Candidates come from a set of 11 crystals of space group P-43m that contain sulfur, and LDA calculations in CP2K give the band gap of each in turn until one reaches 0.5 eV, within 0.1 eV. For all candidates, the mean atomic mass is available beforehand, as listed below.

\begin{tabular}{lr}
\hline
candidate & mean atomic mass (u) \\
\hline
Zn4Se3S & 66 \\
Cd4SeS3 & 78 \\
Mg3ZnS4 & 33 \\
K7NaS4 & 35 \\
Zn4SeS3 & 55 \\
Zn4S3O & 47 \\
Hg4SeS3 & 122 \\
Cd4Se3S & 90 \\
Cu3AsS4 & 49 \\
Cd3HgS4 & 83 \\
Hg4Se3S & 134 \\
\hline
\end{tabular}

The search draws on earlier results for crystals of space group P-43m that contain sulfur, which show that a higher mean atomic mass mostly comes with a smaller band gap. We start with Cd4SeS3, which gives 0.7 eV. To bring the result down toward the target, we choose a higher mean atomic mass: Cd3HgS4 with 83 u, giving 0.5 eV. This meets the target of 0.5 eV, and the search stops after two runs.